Task: which of 14 crystals that contain ruthenium has a formation energy of −1.9880 eV/atom, within 0.0900 eV/atom? We calculate the formation energy with PBEsol in the unnamed code, one candidate at a time.

The table below lists the known mean atomic mass of each candidate.

```
candidate           mean atomic mass (u)
FeRu2Pb (Heusler)                    116
TiRuGe (P4/nmm)                       74
Al6Ru (R-3)                           38
NbRu4Mo (C2/m)                        99
CoRuB2 (I-4m2)                        45
PtIr4RuSi6 (I-42m)                   103
Ni8PtRu3 (C2/m)                       81
HfNiRuSi2 (I-4m2)                     79
Ba2TiRuO6 (P4/mmm)                    52
CaRuO3 (Imma)                         38
NiRu5 (P-6m2)                         94
Ru4Si3Sn (R3)                         76
Sr2RuSnO6 (I4/m)                      49
CoRu5Sn6 (C2/m)                      106
```

We use a trend from earlier results. In crystals that contain ruthenium, a higher mean atomic mass usually comes with a higher formation energy.

For CoRu5Sn6, the first candidate, the formation energy is −0.0270 eV/atom. The value is above the target. So the next crystal should have a lower mean atomic mass. Sr2RuSnO6 has 49 u, and it gives −2.0417 eV/atom. The search ends here, after two runs. This is the crystal we looked for.